Among 9 crystals with the rock-salt structure, one with a longitudinal speed of sound of 6.45 km/s, within 0.20 km/s, was sought. Each candidate was calculated in turn with PET-MAD-S 1.6 in UPET. The candidates, with their mean atomic mass as already known:

| candidate | mean atomic mass (u) |
|---|---|
| LaO | 77.45 |
| AlN | 20.49 |
| GaS | 50.89 |
| LaAs | 106.92 |
| BaO | 76.66 |
| LiH | 3.97 |
| LaS | 85.48 |
| TaC | 96.48 |
| MgTe | 75.95 |

For crystals with the rock-salt structure, a higher mean atomic mass had mostly gone with a lower longitudinal speed of sound in earlier results, and this was used to decide which candidate to try. The search began with MgTe, which gave 4.27 km/s. Too low, so the search moved to a lower mean atomic mass, choosing GaS at 50.89 u. It gave 5.16 km/s. By a straight line through the last two points, the target lay at a mean atomic mass of about 14.57 u. Among the remaining candidates AlN was nearest (20.49 u) and gave 10.99 km/s. Across three runs, the best result was 5.16 km/s, obtained for GaS. The results and the rule guiding the search indicated that the wanted crystal should have a mean atomic mass between 20.49 u and 50.89 u. Since no untried candidate lay in that range, the search was ended there.